Which biaxial strain in the (001) plane gives Ge2SiN4 (P2_1/m) a band gap of 2.45 eV? A deviation of up to 0.03 eV is accepted. The band gap is calculated with PBE in VASP 6.6.1. Only -3, -1.5, 0, +1.5 and +3 % are open to calculation.

The first setting tried is −3 %. It yields 2.88 eV. The value from the first run is too high. That run used an extreme setting, so every remaining setting lies on one side. We try 0 % next and get 2.67 eV.

A straight line through the last two results points to +3.1 %. The nearest setting we can use is +3 %. It gives 2.18 eV. A straight line through the last two runs reaches the target near +1.3 %. The nearest available setting is +1.5 %, which gives 2.45 eV. This meets the target, 2.45 eV, within the tolerance. The search took four runs.